At which pressure does the lattice parameter a of AlNi (CsCl type) reach 2.8562 Å, within 0.0020 Å? Calculations with PBEsol in GPAW answer this. Runs are available only at 0, 2, 4 and 8 GPa.

The search starts at 0 GPa, which gives 2.8664 Å. So far the value was too high. The next setting, 2 GPa, lies on the side indicated by the fact that pressure usually shortens the lattice parameters. Its result was 2.8557 Å.

This meets the target of 2.8562 Å within the tolerance, and the search stops after two runs. Interpolation between the results gives about 1.91 GPa for exactly 2.8562 Å.